Target: estimated Vickers hardness of 4.05 GPa, within 0.10 GPa, among 11 crystals that contain gallium. Method MACE-MPA-0, program MACE 0.3.16, one candidate per run. The table below lists the volume per atom for each candidate, as obtained in earlier calculations.

| candidate | structure | volume per atom (Å³) |
|---|---|---|
| GaIn2AsP2 | Imm2 | 25.6 |
| Al5GaAs5P | Cm | 22.9 |
| GaIn2Sb3 | Pm | 33.9 |
| GaIn2P3 | P3m1 | 24.8 |
| GaAl3As4 | P-43m | 23.5 |
| Al4GaP5 | Imm2 | 20.7 |
| AlGa3InAs4N | Cm | 21.6 |
| Ga3BP3N | Amm2 | 16.0 |
| AlGa4InP6 | R3 | 21.9 |
| Al3GaSbAs3 | Pmm2 | 24.9 |
| AlGa3P2N2 | Pm | 15.5 |

Earlier results for crystals that contain gallium show that those with a larger volume per atom mostly have a lower estimated Vickers hardness. This trend, which holds for crystals that contain gallium, was used to guide the choice. The search begins with Al4GaP5, which gives 6.58 GPa. The value exceeds the target. A larger volume per atom is chosen, that of GaIn2Sb3 (33.9 Å³), giving 2.98 GPa. Since the result is too low, GaIn2AsP2 follows, its volume per atom being smaller at 25.6 Å³. It gives 4.44 GPa. The search was concluded with no match found. A volume per atom between 25.6 Å³ and 33.9 Å³ is expected for the wanted crystal, based on the results obtained and the rule followed, and the untried candidates were checked against that range without success. Nearest result: GaIn2AsP2, 4.44 GPa.